## Finding the biaxial strain in the (0001) plane that gives ZrHf2Se3S3 (P3m1) a target band gap

We look for the biaxial strain in the (0001) plane at which ZrHf2Se3S3 (P3m1) has a band gap of 0.39 eV, within 0.02 eV, and run rev-vdW-DF2 calculations in CP2K to find it. A prior relaxation with r2SCAN+D3(BJ) provides the crystal structures for these calculations. For this question, the data set offers runs at -1.5, 0, +0.75 and +1.5 % and nowhere else.

We start at 0 % and obtain 0.17 eV. That is too low, and one run does not show which way to go, so a second run follows at -1.5 %. It gives 0.00 eV. The last two runs, joined by a straight line, point to about +1.94 %. The closest available setting, +1.5 %, gives 0.39 eV. This lies within the tolerance, so the search stops.